Ca2PI (R-3m): finding the pressure that gives a chosen volume per atom

For Ca2PI (R-3m), the aim is a volume per atom of 26.9 Å³ within 0.2 Å³. The pressure is varied, and each setting is calculated with optB88-vdW in VASP 6.6.1. The available settings for this search are 0, 2, 4 and 8 GPa, so the answer has to be taken from these alone.

A first calculation at 8 GPa gives a value of 25.1 Å³. Because pressure lowers the volume per atom, a result that is too low tells us which side of the range to try next. We therefore choose 2 GPa and obtain 27.9 Å³.

Drawing a straight line through the two most recent points gives roughly 4.1 GPa for the target. The closest setting we can use is 4 GPa, and it yields 26.8 Å³. The result is close enough to the target of 26.9 Å³, and the search stops after three runs.